We want the pressure at which SiO2 (rutile) has a minimum direct gap of 5.79 eV, to within 0.02 eV. The runs below use PBEsol in Quantum ESPRESSO 7.5. For this question, the choice is limited to 0, 2, 4 and 8 GPa, since those are the only settings at which runs are possible.

A first calculation at 2 GPa returns 5.48 eV. Since the value is too low and one run says nothing about direction, we add a run at 8 GPa, which yields 5.78 eV. This run, at 8 GPa, gives 5.78 eV and meets the target. We stop here after two runs.